**The biaxial strain in the (0001) plane required for a target band gap in ZnCdO2 (P3m1)**

We sought the biaxial strain in the (0001) plane at which the band gap of ZnCdO2 (P3m1) reaches 0.960 eV within 0.008 eV, using HSE06 calculations in VASP. The structures entering these calculations had been optimized with r2SCAN. Calculations are available only at the following settings: -1.5, -1, -0.5 and 0 %.

We began at -0.5 %, which yields 0.935 eV.

This is too low, and since the direction of change is not yet known, a second run was made at 0 %. It gives 0.976 eV. The search ends without a setting that meets the tolerance. The target of 0.960 eV falls between the results obtained at -0.5 % and 0 %, which are adjacent among the available settings. The nearest value, 0.976 eV, belongs to 0 %. A straight line between the two results would reach the target at about -0.20 %.